For Lu2Si2O7 (C2/m), the pressure was varied to bring the lattice parameter c to 4.60 Å, within 0.01 Å. Each run was an r2SCAN-L calculation in VASP. Because runs were possible at 0, 4, 8, 12 and 16 GPa only, the search was restricted to this set of settings.

A first run was made at 8 GPa. It gave 4.66 Å. At this point the value was too high. From physics, pressure usually shortens the lattice parameters. Following this, 16 GPa was run next and gave 4.60 Å. This met the target of 4.60 Å within the tolerance, so the search was complete.